Candidates: 10 crystals of space group R3m that contain phosphorus. Wanted: a minimum direct gap of 1.318 eV, tolerance 0.030 eV. The minimum direct gap is computed candidate by candidate with AM05 in SIESTA.

Known mean atomic mass of each candidate:

| candidate | mean atomic mass (u) |
|---|---|
| Al2Ga3As2P3 | 50.59 |
| AlGa4As2P3 | 54.86 |
| In5AsP4 | 77.29 |
| Ga4InAs2P3 | 63.65 |
| Li2Zn2AsP | 41.76 |
| Ga2AsP | 61.34 |
| Ga5AsP4 | 54.74 |
| Al5AsP4 | 33.37 |
| Al2GaInP4 | 45.30 |
| GaInP2 | 61.62 |

Guide for this search: among crystals of space group R3m that contain phosphorus, those with a higher mean atomic mass mostly have a smaller minimum direct gap. This comes from earlier results. Candidate 1 is Al2Ga3As2P3. The calculated minimum direct gap is 1.180 eV. Too low. So the next pick has a lower mean atomic mass. Al2GaInP4, with 45.30 u, gives 1.317 eV. This is the crystal the search was for. The search ends.